## Screening films that contain aluminium for a target minimum direct gap

Goal: a minimum direct gap of 2.470 eV, within 0.070 eV, among 13 films that contain aluminium. Candidates are run singly with PBE in VASP.

The candidates and their mean nearest-neighbour distances, from earlier calculations:

| candidate | crystal structure | film | mean nearest-neighbour distance (Å) |
|---|---|---|---|
| AlSb(110) | zinc blende | 15.4 Å | 2.6863 |
| AlGa2InAs4(11-20) | R3m | 4.1 Å | 2.4548 |
| AlBPN(11-20) | P3m1 | 6.3 Å | 1.6988 |
| HfAl2CdO6(11-20) | P-3m1 | 6.8 Å | 1.8807 |
| Al2BN3(100) | Cmc2_1 | 8.9 Å | 1.6906 |
| AlBN2(11-20) | – | 7 Å, N at the surface | 1.5971 |
| AlGa2P2N(100) | Imm2 | 5.5 Å | 2.1331 |
| Al5As4P(100) | Imm2 | 4.0 Å | 2.3767 |
| AlGaPN(11-20) | P3m1 | 5.3 Å | 1.9848 |
| Al3Ga2InSb6(10-10) | P31m | 20.0 Å | 2.6947 |
| Al2GaIn2P5(010) | Cm | 8.0 Å | 2.3960 |
| Al4SbAsP2(010) | Cm | 8.1 Å | 2.4088 |
| Al3Ga2Sb4As(11-20) | R3m | 8.7 Å | 2.6167 |

For films that contain aluminium, earlier results link a larger mean nearest-neighbour distance to a smaller minimum direct gap in most cases. This trend guides which candidate comes next. First run: Al2GaIn2P5(010), giving 1.616 eV. The value is too low. HfAl2CdO6(11-20), whose mean nearest-neighbour distance is smaller at 1.8807 Å, gives 2.196 eV. Linear estimate: mean nearest-neighbour distance near 1.6373 Å. The nearest remaining candidate, AlBN2(11-20) at 1.5971 Å, gives 2.464 eV. This is close enough to 2.470 eV. The crystal sought has been found after three runs.